## Matching a prescribed formation energy within a set of crystals that contain molybdenum

We seek, among 15 crystals that contain molybdenum, a crystal whose formation energy equals -0.67 eV/atom to within 0.06 eV/atom. Each candidate is computed in turn with r2SCAN in VASP.

Below, the candidates are listed with their known mean atomic mass.

| candidate | structure | mean atomic mass (u) |
|---|---|---|
| Hf2NbMoN4 | P-6m2 | 75.23 |
| TaMoN2 | Pmma | 76.23 |
| PdWMoSi3 | Amm2 | 78.41 |
| IrMoO5 | Amm2 | 52.60 |
| VMo | Cmmm | 73.45 |
| WMoSi2Ge2 | P4mm | 80.20 |
| Ta2MoC3 | C2/m | 82.31 |
| WMoSn2O10 | Pm | 48.37 |
| TaMo3N4 | P2/m | 65.60 |
| TiIr2Mo5 | P-4m2 | 114.01 |
| TaNbMo6 | P4/mmm | 106.19 |
| TaWMoAs3 | Amm2 | 114.25 |
| RuMo | CsCl type | 98.51 |
| Nb2Mo2Si5Ge3 | Amm2 | 61.34 |
| AlMo3 | Fm-3m | 78.71 |

Within crystals that contain molybdenum, previous results link a higher mean atomic mass mostly to a higher formation energy. The next candidate is chosen with this in mind.

1. First in line is VMo, with a formation energy of -0.11 eV/atom.
2. Since the value is too high, WMoSn2O10 is tried next, having a lower mean atomic mass of 48.37 u. It yields -1.78 eV/atom.
3. Next comes TaMo3N4, whose mean atomic mass of 65.60 u is closest to the linear estimate of 65.04 u. Its result is -0.67 eV/atom.

This crystal is the one sought, and the search ends after three runs.